Goal: find the strain along [11-20] under uniaxial stress that gives GaN (wurtzite) a minimum direct gap of 1.870 eV, to within 0.004 eV. Each run is a PBEsol calculation in VASP 6.6.1. The search is limited to 0, +0.5, +1 and +1.5 %. Runs at other settings are not possible.

We start at 0 %. The result is 1.894 eV. After a first run at the end of the range that came out too high, only one direction is left. +1 % gives 1.839 eV. A straight line through the last two runs reaches the target near +0.44 %. The closest available setting is +0.5 %, which gives 1.867 eV. The value is close enough. The search ends after three runs.